This search asks which of 10 crystals of space group P4/nmm that contain antimony has a density of states near the Fermi level of 0.38 states/eV per atom, within 0.02 states/eV per atom. We calculate the density of states near the Fermi level with PBE in GPAW, one candidate at a time.

The table below shows the volume per atom of each candidate, as found in earlier calculations.

```
candidate  volume per atom (Å³)
Cu2Sb                      16.7
LaPd2Sb2                   23.3
Au2Sb                      21.5
YAgSb2                     24.6
LaCuSb2                    25.2
NaMnSb                     24.2
Mn2Sb                      16.5
Fe2Sb                      16.1
Zn2Sb                      21.0
NaZnSb                     24.9
```

Earlier results for crystals of space group P4/nmm that contain antimony show that those with a larger volume per atom mostly have a lower density of states near the Fermi level. This guides the choice among the candidates. First, we calculate NaZnSb and obtain 0.11 states/eV per atom. That is too low, so the next candidate has a smaller volume per atom: Au2Sb, at 21.5 Å³. It gives 0.44 states/eV per atom. Since the value is too high, we move to a larger volume per atom and calculate LaPd2Sb2 (23.3 Å³), which yields 0.39 states/eV per atom. With this result inside the tolerance, the search is complete.